The task is to find, among 13 crystals that contain phosphorus, one whose static permittivity is 9.11 to within 0.50. Each candidate is calculated in turn with r2SCAN in the unnamed code. From earlier calculations we already know the minimum direct gap of every candidate. These values are collected in the following table.

| candidate | structure | minimum direct gap (eV) |
|---|---|---|
| AlGaIn2AsP3 | Pmm2 | 1.5 |
| Y3ZnTlP4 | P-43m | 2.0 |
| AlPSe2S2 | C2 | 2.1 |
| GaPSe2S2 | C2 | 2.4 |
| NaPN2 | I-42d | 5.4 |
| Mg3P2 | P-3m1 | 2.5 |
| Li2PNO2 | Cmc2_1 | 6.6 |
| BP | wurtzite | 2.9 |
| AgPN2 | I-42d | 3.1 |
| CuPN2 | I-42d | 2.4 |
| CdP2 | Pna2_1 | 1.9 |
| ZrTiCo2P2 | P-4m2 | 1.6 |
| Al5GaP6 | Pmm2 | 1.9 |

Earlier calculations on crystals that contain phosphorus show that the static permittivity mostly decreases as the minimum direct gap increases. This rule, which we apply only to crystals that contain phosphorus, guides the choice.

We start with CuPN2. The calculation gives 10.30. We are above the target, so we move to BP, with a larger minimum direct gap of 2.9 eV. Its result is 8.77. Since this crystal meets the target, the search is finished after two runs.